Using GPAW 26.7.0 with LDA, candidates among 12 crystals that contain tin are calculated one by one until one has a maximum zone-centre phonon frequency without LO shift of 456 cm⁻¹, within 30 cm⁻¹. Listed here: mean nearest-neighbour distance for every candidate, taken from earlier calculations.

| candidate | mean nearest-neighbour distance (Å) |
|---|---|
| SnC (zinc blende) | 2.158 |
| LiAlSn (half-Heusler) | 2.735 |
| Si6SnPb (P-42m) | 2.426 |
| Si2Ge2SnC (P3m1) | 2.216 |
| CdSnTeSe (Pmm2) | 2.791 |
| Si2GeSn (P-4m2) | 2.453 |
| In2Sn (antifluorite) | 3.037 |
| YPt2Sn (Heusler) | 2.887 |
| CsSnI2Br (P4/mmm) | 3.171 |
| KSnBi (P6_3mc) | 3.132 |
| SnC7 (P-43m) | 1.691 |
| ScTaSn2O6 (P4/mmm) | 2.106 |

Earlier results for crystals that contain tin show that those with a larger mean nearest-neighbour distance mostly have a lower maximum zone-centre phonon frequency without LO shift. This guides the choice.

The first calculation, for CdSnTeSe, gives 138 cm⁻¹. The result is below target. Next comes Si6SnPb, whose mean nearest-neighbour distance is smaller at 2.426 Å, and it gives 455 cm⁻¹. That matches. Search done after two runs.